For SrSc2SnO6 (R32), the pressure was sought at which the lattice parameter a equalled 5.58 Å to within 0.01 Å. The lattice parameter a was calculated with PBE using SIESTA. No settings other than 0, 4, 8 and 12 GPa could be used for the runs.

The first run, at 0 GPa, gave 5.69 Å. The current value was too high, and because pressure usually shortens the lattice parameters, the search turned to the side this implied. At 4 GPa the result was 5.65 Å. Drawing a straight line through the two most recent results gave an estimate of about 11.0 GPa. At 12 GPa, the nearest setting available, the value was 5.58 Å. The value was within the tolerance, so the search concluded after three runs.